Targeting a prescribed formation energy of Ti2WGe6 (C222) via the share of Ge replaced by Si

Calculations with r2SCAN (GPAW) are used to find the share of Ge replaced by Si that brings the formation energy of Ti2WGe6 (C222) to −0.329 eV/atom, within 0.010 eV/atom. Calculations are available only at the following settings: 0, 33.3, 50, 83.3 and 100 %.

At 0 %, the initial calculation yields −0.244 eV/atom.
An extreme setting was tried first. Its result was too high, which leaves only the settings on one side of it. Of these, 50 % is run next and gives −0.325 eV/atom.
With this result inside the tolerance, the search concludes after two runs.